At what strain along [001] under uniaxial stress does Al4As3PO16 (I-4) reach a minimum direct gap of 4.385 eV, within 0.005 eV? I addressed this with a series of PBE calculations in VASP 6.6.1. Calculations can be carried out only at the following settings: -3, -1.5, 0, +1.5 and +3 %.

The initial calculation at +1.5 % resulted in 4.318 eV.

The result is too low, but one point cannot show the direction of change, so I added a run at +3 %. This gave 4.284 eV.

A linear estimate from the last two runs places the target near −1.5 %. I therefore ran at −1.5 %, the closest setting available, and obtained 4.371 eV.

Since the change was in the right direction but too small, I pushed further, to −3 %, and found 4.388 eV.

This lies within the tolerance around the target of 4.385 eV, so I ended the search after four runs.